Finding the biaxial strain in the (0001) plane that gives ZrHf3Mo8 (R3m) a chosen volume per atom

At what biaxial strain in the (0001) plane does ZrHf3Mo8 (R3m) reach a volume per atom of 17.36 Å³, to within 0.03 Å³? Calculations with PBEsol in the unnamed code answer this. The runs are restricted to -1.6, -0.8, 0, +0.8 and +1.6 %. No other settings can be used.

The first run, at 0 %, gives 17.61 Å³.

The value so far is too high. Since stretching a crystal usually gives it more volume, the next run moves to -1.6 %, which gives 17.34 Å³.

This meets the target of 17.36 Å³ within the tolerance, so no further runs are needed.

By interpolation between the runs, exactly 17.36 Å³ would fall at about -1.481 %.